Runs at different values of the biaxial strain in its plane were performed with PBE+SOC in FLEUR MaX-R8.1 in order to bring the minimum direct gap of MoTeSe (single layer) to 1.17 eV, within 0.02 eV. The geometries were not relaxed in these calculations but had been optimized earlier with PBEsol. Runs are possible at 0, +1.2, +2.4 and +4.8 % only, and no other settings were considered.

The search is started at 0 %, which yields 1.29 eV.

A value that was too high was obtained at the extreme setting used first, so that only one side of the range was left to be searched. The calculation with +1.2 % gave 1.17 eV.

With 1.17 eV at +1.2 %, the target is met. In total, two runs were required.